The task is to pick, from 9 crystals that contain selenium, a crystal whose shear modulus is 16 GPa, give or take 1 GPa. Each candidate is calculated in turn with MACE-MPA-0+D3(BJ), using MACE.

Here are the candidates together with their formation energies, taken from earlier calculations.

```
candidate     structure  formation energy (eV/atom)
TiSnSeS3           P3m1                       -0.88
Sc2Se3             R-3m                       -1.70
MnCdSe2              Cm                       -0.51
LiSbSe2              Cm                       -0.68
Cd4Hg4Te6SeS       Pmm2                       -0.26
SiSn4Se10         P-3m1                       -0.37
Mg2AsPSe6            R3                       -0.58
In2SeS            P-6m2                       -0.55
Zr2TiSe3S3         P3m1                       -1.41
```

Earlier results for crystals that contain selenium show that those with a higher formation energy mostly have a lower shear modulus. We can use this to guide our choice among the candidates.

First we take Sc2Se3, for which the shear modulus is 24 GPa.

Since the value exceeds the target, the next candidate should have a higher formation energy. The calculation for TiSnSeS3, whose formation energy is -0.88 eV/atom, gives 21 GPa.

The result is above the target. Moving to a higher formation energy leads to SiSn4Se10, whose formation energy is -0.37 eV/atom. The calculation gives 16 GPa.

That is within the tolerance, which means we have found the crystal we wanted.